**The biaxial strain in the (0001) plane at which BN (P6_3/mmc) reaches a target in-plane stress**

For BN (P6_3/mmc), we search for the biaxial strain in the (0001) plane at which the in-plane stress equals 5.64 GPa within 1.00 GPa. All runs use LDA in VASP 6.6.1. Only -1, -0.5, +0.5 and +1 % are available as settings for the runs.

The first run, at +1 %, gives 10.96 GPa. We know that more stretching needs more tensile stress. With the current value too high, this points to +0.5 %, which yields 5.61 GPa.

The result meets the target 5.64 GPa within the tolerance, and we stop here after two runs. Between the runs, an interpolation places the exact value of 5.64 GPa near +0.503 %.